Target electron affinity: 3.494 eV, within 0.050 eV. Candidates: 11 films with (11-20) faces. Calculated one by one, HSEsol, VASP 6.6.1. Relaxation was done separately, with PBEsol. Each candidate already has a calculated band gap. The values are below.

| candidate | crystal structure | film | band gap (eV) |
|---|---|---|---|
| Al2AsP(11-20) | R3m | 7.9 Å | 1.861 |
| Zn3SeS2(11-20) | R3m | 7.7 Å | 3.537 |
| Ga3SbAsP(11-20) | P3m1 | 6.1 Å | 0.726 |
| Zn2TeSe(11-20) | P3m1 | 6.2 Å | 2.950 |
| Hg2TeSe(11-20) | R3m | 9.0 Å | 1.175 |
| Y6Sc3Al3Se4O14(11-20) | – | 8 Å, Se at the surface | 3.715 |
| AlGa2SbAs2(11-20) | P3m1 | 8.3 Å | 1.424 |
| Al2PN(11-20) | P3m1 | 6.9 Å | 2.363 |
| SiGeSn2(11-20) | R3m | 8.6 Å, H-capped | 1.506 |
| MgZn3O4(11-20) | R3m | 6.5 Å | 3.275 |
| Zn2SeS(11-20) | R3m | 5.8 Å | 3.036 |

For films with (11-20) faces, a larger band gap mostly goes with a smaller electron affinity. That is from earlier results. We use it to pick the next candidate. Run 1 is Hg2TeSe(11-20). Its electron affinity comes out at 4.405 eV. Over target, so larger band gap next. Candidate Zn2SeS(11-20), band gap 3.036 eV. Result: 3.474 eV. The crystal we looked for is found. The search ends.